Which biaxial strain in the (001) plane brings the in-plane stress of TaW6 (I4/mmm) to -6.7 GPa, within 0.6 GPa? Calculations with PET-MAD-S 1.6 in UPET can answer this. Calculations can only be run at the following settings: -1.5, -0.75, +0.75 and +1.5 %.

At +0.75 %, the calculation gives 2.9 GPa. At this point the result is too high. It is known that more stretching needs more tensile stress, so the search moves to -0.75 %. This gives -3.1 GPa.

Drawing a straight line through the two most recent points puts the target near -1.65 %, so the next run is at -1.5 %, the closest setting available, and it yields -6.4 GPa. This meets the target within the tolerance. The search is complete after three runs.